Determination of the biaxial strain in the (001) plane at which TiN (rock salt) attains a given Fermi velocity

For TiN (rock salt), the Fermi velocity depends on the biaxial strain in the (001) plane. The aim is to find the setting that gives 7.155 ×10⁵ m/s within a tolerance of 0.020 ×10⁵ m/s, and LDA calculations in FLEUR are used for this. Prior to these calculations, each crystal structure was relaxed with PBE. Only a limited set of settings is available for the calculations, namely -2, -1, 0, +1 and +2 %.

At 0 %, the calculation yields 7.046 ×10⁵ m/s.

A value below the target is obtained, and a second point is needed to see the trend. At +1 %, the result is 6.906 ×10⁵ m/s.

A straight line through the last two runs reaches the target at about −0.8 %. The nearest available setting is −1 %, which gives 7.151 ×10⁵ m/s.

With 7.151 ×10⁵ m/s at −1 %, the result lies within the tolerance, and the search is ended after three runs.

In the table that follows, the runs are reproduced in the sequence in which they were carried out.

| strain (%) | mean Fermi velocity (×10⁵ m/s) |
|---|---|
| 0 | 7.046 |
| 1 | 6.906 |
| −1 | 7.151 |